**On the share of Se replaced by Te at which Sn4Se3S5 (Pm) attains a set volume per atom**

For Sn4Se3S5 (Pm), the share of Se replaced by Te is varied until the volume per atom equals 25.87 Å³ within 0.10 Å³. All runs use PBE+D3(BJ) in CP2K 2026.2. No settings other than 0, 33.3, 66.7 and 100 % are available for runs.

First, 66.7 % is tried, giving 25.34 Å³. The result falls short of the target. To learn the direction, a second run is made at 100 %. It gives 25.80 Å³. The search is complete after two runs: at 100 %, the result is 25.80 Å³.